For Cs2SnCl6 (Fm-3m), the thickness of a film with (100) faces is varied until the minimum direct gap comes to 2.620 eV within 0.020 eV. Runs use PySCF 2.15.1 with LDA. The structures were relaxed beforehand with PBE. Calculations can be run at 3.8, 7.6, 11.4 and 15.2 Å and at no other settings.

Run 1 at 3.8 Å: 2.777 eV.

The first run used an end of the available range and gave a value above the target. Only settings on one side remain, so 7.6 Å is run next. It gives 2.624 eV.

This is within the tolerance, so the search ends.